## Searching crystals of space group R-3m for a chosen band gap

Among 14 crystals of space group R-3m, one with a band gap of 1.425 eV is sought. The tolerance is 0.200 eV. Calculations run one by one with VASP and mBJ. Relaxation of the structures was done separately, with r2SCAN.

The mean atomic mass of each candidate is already known. The table lists it.

```json
[
  {"candidate": "Sr3As2O8", "mean atomic mass (u)": 41.6},
  {"candidate": "Na4HgAs2", "mean atomic mass (u)": 63.2},
  {"candidate": "Ca2HgB2O6", "mean atomic mass (u)": 36.2},
  {"candidate": "TlBiS2", "mean atomic mass (u)": 119.4},
  {"candidate": "Na4HgSb2", "mean atomic mass (u)": 76.6},
  {"candidate": "Si5GeN8", "mean atomic mass (u)": 23.2},
  {"candidate": "TaCuN2", "mean atomic mass (u)": 68.1},
  {"candidate": "Sn2SeS3", "mean atomic mass (u)": 68.8},
  {"candidate": "Sr3Nb2O8", "mean atomic mass (u)": 44.4},
  {"candidate": "LaTlSe2", "mean atomic mass (u)": 125.3},
  {"candidate": "AlAuS2", "mean atomic mass (u)": 72.0},
  {"candidate": "K4CdP2", "mean atomic mass (u)": 47.2},
  {"candidate": "Sr2HgB2O6", "mean atomic mass (u)": 44.9},
  {"candidate": "MgHgO2", "mean atomic mass (u)": 64.2}
]
```

For crystals of space group R-3m, the mean atomic mass and the band gap tend to move in opposite directions. A higher mean atomic mass usually means a smaller band gap. The search uses this pattern.

First, MgHgO2 is calculated. It gives 3.131 eV. This is above the target. The next candidate should have a higher mean atomic mass. The choice is AlAuS2 (72.0 u), which gives 2.515 eV. The last two results, joined by a straight line, suggest a mean atomic mass of about 85.8 u. Among those left, Na4HgSb2 (76.6 u) is closest, and it gives 1.562 eV. The crystal matches the target within the tolerance. No further candidates are needed.